# Pressure as a means of setting the lattice parameter a of TiCoSb (half-Heusler)

Using VASP and r2SCAN+rVV10, a series of runs was performed on TiCoSb (half-Heusler) to locate the pressure at which its lattice parameter a equals 5.817 Å within 0.003 Å. Calculations are available only at 0, 2, 4 and 6 GPa.

Starting at 0 GPa, the calculation returns 5.842 Å. So far the value is too high. It is known that pressure usually shortens the lattice parameters. The search therefore continues with 4 GPa, and the result is 5.796 Å. A straight line through the last two runs reaches the target at about 2.2 GPa. The nearest available setting, 2 GPa, gives 5.818 Å. This result is close enough to the target, within the stated tolerance, and the search ends at this point.